### Selection of crystals of space group P4/mmm by longitudinal speed of sound

The objective is to find, among 8 crystals of space group P4/mmm, a crystal whose longitudinal speed of sound is 5.3 km/s within 0.1 km/s. Each candidate is calculated separately with PBE in VASP. The following table summarises the volume per atom of the candidates, taken from earlier calculations.

```
candidate  volume per atom (Å³)
Fe3Co2Pt                   12.3
ZnPd                       14.5
Ba2TiSnO6                  13.8
Li6BrClO2                  12.2
SnPb3Te4                   34.8
Fe3Pd2Pt                   13.9
ScAlN2                     10.2
NiCu                       11.4
```

Among crystals of space group P4/mmm, a larger volume per atom has in earlier results mostly gone with a lower longitudinal speed of sound. The choice of candidates is guided accordingly. The search begins with Fe3Pd2Pt. Its longitudinal speed of sound is calculated as 5.0 km/s. With the result too low, a candidate with a smaller volume per atom is selected, namely Fe3Co2Pt at 12.3 Å³. It yields 5.3 km/s. The target is met by Fe3Co2Pt, at 5.3 km/s. In total, two runs were required.